## Searching crystals that contain cobalt for a chosen maximum atomic spin moment

One by one, 12 crystals that contain cobalt are calculated with r2SCAN in GPAW, with the goal of finding a maximum atomic spin moment of 0.71 μB within 0.10 μB.

For each candidate, the table below lists the density of states near the Fermi level obtained in earlier calculations.

```json
[
  {"candidate": "NbCo2Ni", "structure": "P4/mmm", "DOS within 0.2 eV of the Fermi level (states/eV per atom)": 0.31},
  {"candidate": "CoAg3", "structure": "Cu3Au type", "DOS within 0.2 eV of the Fermi level (states/eV per atom)": 0.31},
  {"candidate": "FeCo2Pd", "structure": "C2/m", "DOS within 0.2 eV of the Fermi level (states/eV per atom)": 0.68},
  {"candidate": "AlCoCu", "structure": "Pmmm", "DOS within 0.2 eV of the Fermi level (states/eV per atom)": 0.48},
  {"candidate": "CoCu2", "structure": "fluorite", "DOS within 0.2 eV of the Fermi level (states/eV per atom)": 0.40},
  {"candidate": "InCo2", "structure": "P6_3/mmc", "DOS within 0.2 eV of the Fermi level (states/eV per atom)": 0.92},
  {"candidate": "Co7Ni", "structure": "Pmm2", "DOS within 0.2 eV of the Fermi level (states/eV per atom)": 0.78},
  {"candidate": "MnCo2Si", "structure": "Heusler", "DOS within 0.2 eV of the Fermi level (states/eV per atom)": 0.28},
  {"candidate": "CoH", "structure": "rock salt", "DOS within 0.2 eV of the Fermi level (states/eV per atom)": 0.43},
  {"candidate": "Al2CoRh", "structure": "P4/mmm", "DOS within 0.2 eV of the Fermi level (states/eV per atom)": 0.26},
  {"candidate": "CoPt2RuSi4", "structure": "Pm", "DOS within 0.2 eV of the Fermi level (states/eV per atom)": 0.18},
  {"candidate": "Co3C", "structure": "R-3c", "DOS within 0.2 eV of the Fermi level (states/eV per atom)": 0.71}
]
```

Within crystals that contain cobalt, earlier results link a higher density of states near the Fermi level to a larger maximum atomic spin moment in most cases, which offers a guide for the search.

The search starts with Co7Ni, whose maximum atomic spin moment is found to be 1.94 μB.

Being above the target, this result leads us to CoH, which has a lower density of states near the Fermi level of 0.43 states/eV per atom. The calculation returns 1.55 μB.

As the value is too high, the next candidate should have a lower density of states near the Fermi level. For CoPt2RuSi4, with 0.18 states/eV per atom, the calculation gives 0.27 μB.

Since the value is too low, we move to a crystal with a higher density of states near the Fermi level, namely NbCo2Ni at 0.31 states/eV per atom. Its result is 0.68 μB.

This crystal is therefore the one being looked for, and the search stops.